# Adjusting biaxial strain in the plane normal to [001] to bring KZnF3 (cubic perovskite) to a target minimum direct gap

Target for KZnF3 (cubic perovskite): a minimum direct gap of 5.36 eV, within 0.01 eV. I vary the biaxial strain in the plane normal to [001] and calculate each setting with PBE in the unnamed code. The settings available to me are -3, -2.4, -1.8, -1.2, -0.6 and 0 %, and no others.

Run 1, at 0 %, gives 5.22 eV.
Result of the first run too low, and that run used the extreme setting at its end of the range. So I can only move one way. -1.2 % gives 5.32 eV.
Drawing a straight line through the last two results, I expect the target near -1.68 %. I run the closest setting, -1.8 %, and get 5.36 eV.
That is within the tolerance, so I stop here after three runs.